You wanted to know what pressure brings the density of TlPbI3 (cubic perovskite) to 6.5 g/cm³, give or take 0.1 g/cm³. I ran rVV10 calculations in VASP 6.6.1 to find out. The calculations can only be run at 0, 2, 4 and 6 GPa.

Starting at 0 GPa, I obtained 5.3 g/cm³. Because pressure raises the density, a value that is too low tells you which side of the range to search. I therefore went to 4 GPa and got 6.2 g/cm³. A straight line through the last two runs reaches the target at about 5.3 GPa. The nearest available setting is 6 GPa, which gave 6.5 g/cm³. This meets the target of 6.5 g/cm³. The answer is therefore 6 GPa, with 6.5 g/cm³, found in three runs.